The goal is a shear modulus of 76 GPa, within 3 GPa, and the candidates are 16 crystals that contain rubidium. Calculations with MACE-MPA-0 in MACE 0.3.16 are done for one candidate at a time.

From earlier calculations, the formation energy is already known for each candidate. The values are as follows.

```
candidate,structure,formation energy (eV/atom)
RbK3Sn2I12,P1,-1.03
RbPt2S3,R-3m,-0.69
Rb2KTa3O9,P3m1,-2.75
RbLaBi,I4/mmm,-0.56
CsRbK2Nb4O12,I4/mmm,-2.50
Rb6PbO5,I4mm,-1.17
Rb2NaTi2AgO6,C2,-2.33
Rb4TiSe4,P-43m,-1.19
RbMgScN2,P-4m2,-0.80
RbMgHBr2,Pmmm,-1.25
RbLiTa2O6,R3m,-2.74
RbHf2GaO6,P4/mmm,-2.81
Rb4AuRhC4,P-3m1,0.01
RbLaPb2O6,P4/mmm,-1.72
RbGaTe2,P6_3/mmc,-0.50
RbHf2InO6,P4/mmm,-2.72
```

Since earlier results for crystals that contain rubidium mostly pair a higher formation energy with a lower shear modulus, the formation energy of each candidate serves as a guide to its shear modulus.

A first calculation for RbMgHBr2 gives a shear modulus of 18 GPa. The result is below the target. We therefore move to a crystal with a lower formation energy, namely RbHf2GaO6 (−2.81 eV/atom), which gives 76 GPa. The result lies within the tolerance, which makes this the crystal the search set out to find.